Which share of Ga replaced by Al gives Ga2SeS (single layer) a lattice parameter a of 3.6444 Å within 0.0010 Å? Runs with PET-OMAD-S in UPET answer this. Only the settings 0, 33.3, 66.7, 83.3 and 100 % are available for runs.

At 66.7 %: 3.6504 Å. The result is too high, but a single run does not give the direction. At 33.3 %: 3.6574 Å. The last two runs, joined by a straight line, put the target near 95 %. At 100 %, the closest setting available: 3.6395 Å. By a straight line through the last two runs, the target lies at about 82 %. Run at 83.3 %, the nearest available: 3.6444 Å. That matches 3.6444 Å within tolerance, and the search stops here, after four runs.